### Choice of biaxial strain in the (001) plane for a required maximum zone-centre phonon frequency without LO shift in PbSe (rock salt)

The maximum zone-centre phonon frequency without LO shift of PbSe (rock salt) depends on the biaxial strain in the (001) plane. Target: 47.61 cm⁻¹, tolerance 1.00 cm⁻¹. Each run is a PET-MAD-S 1.6 calculation in UPET. The run grid is fixed at -2.4, -1.6, -0.8 and 0 %. Points between these settings cannot be run.

First run, at -2.4 %: 73.76 cm⁻¹. Run one was made at an extreme setting and came out too high. That leaves settings on one side only. -1.6 % is next, with a result of 65.59 cm⁻¹. A straight line through the last two runs reaches the target at about +0.16 %. The nearest available setting is 0 %. It gives 47.04 cm⁻¹. The result is close enough to 47.61 cm⁻¹. The search ends here, after three runs.